The task is to find the strain along [100] under uniaxial stress at which Al2GaN3 (I4/mmm) has a volume per atom of 9.019 Å³, within 0.008 Å³. The runs use PET-OMat-S in UPET. Results can be obtained for 0, +1, +2 and +3 %, and for no other settings.

The first run, at 0 %, gives 8.860 Å³.

The value so far is too low. Since stretching a crystal usually gives it more volume, the next setting is +1 %, which gives 8.910 Å³.

By a linear estimate from the last two runs, the target lies near +3.2 %. The closest setting available, +3 %, gives 9.024 Å³.

That result is close enough to the target of 9.019 Å³, and the search stops after three runs.

For reference, here are all the runs in the sequence in which they were made.

```json
[
  {"strain (%)": 0, "volume per atom (Å³)": 8.860},
  {"strain (%)": 1, "volume per atom (Å³)": 8.910},
  {"strain (%)": 3, "volume per atom (Å³)": 9.024}
]
```